Here's the question: at which share of Cu replaced by Ag does the lattice parameter a of Cu2O (Pn-3m) reach 4.7107 Å, to within 0.0300 Å? We answer it with PBE calculations in VASP. Here the choice is fixed in advance: a run is possible at 0, 25, 75 and 100 % and at no other setting.

We start at 25 % and get 4.5293 Å. Since the value is below the target and one run doesn't show the direction, we add a second run at 100 %, which gives 4.8103 Å. If the change were linear, the target would be at about 73 %. Nearest to that is 75 %, and the run there gives 4.7161 Å. So we are within the tolerance of the target and can stop here.